This entry identifies which of 10 crystals that contain gallium has a minimum direct gap of 0.410 eV, within 0.070 eV. It calculates the minimum direct gap for one candidate at a time with rev-vdW-DF2 in Quantum ESPRESSO 7.5. For every candidate, the mean atomic mass is already known and appears in the table.

```
candidate   structure  mean atomic mass (u)
Ga2In2SeS3         Cm                    68
Ga2TeSe          P3m1                    87
AlGaB2N4         P3m1                    22
Ga4In4Se7S         Pm                    83
AlGaB2N4         Pmm2                    22
GaBN2            Pmma                    27
AlGa2B3N6          R3                    24
Al2Ga2Se3S       P3m1                    58
GaB3P2N2          R3m                    24
Ga2NCl         Pmn2_1                    47
```

The search relies on a trend from earlier results for crystals that contain gallium: where the mean atomic mass is higher, the minimum direct gap is mostly smaller. The first result, for AlGa2B3N6, is 2.223 eV. Too high. A candidate with a higher mean atomic mass follows, namely Ga4In4Se7S at 83 u, and yields 0.411 eV. The result for Ga4In4Se7S, 0.411 eV, matches the target of 0.410 eV, and the search stops after two runs.